This part asks at which strain along [010] under uniaxial stress the mean nearest-neighbour distance of Zn4TeSe2S (Cm) comes to 2.4187 Å, with a tolerance of 0.0008 Å. To answer this, calculations were run with r2SCAN in VASP 6.6.1. No settings other than -2.4, -1.2, 0, +1.2 and +2.4 % can be used in the calculations.

The search starts at 0 %, where the result is 2.4149 Å.

Because stretching a crystal usually moves its atoms apart, and the value at this point is too low, it makes sense to move to +2.4 %. This run gave 2.4222 Å.

The last two results suggest, using a straight line, that the target lies at about +1.2 %. The run at +1.2 %, the nearest available setting, gives 2.4186 Å.

Since this lies within the tolerance, no further runs are needed.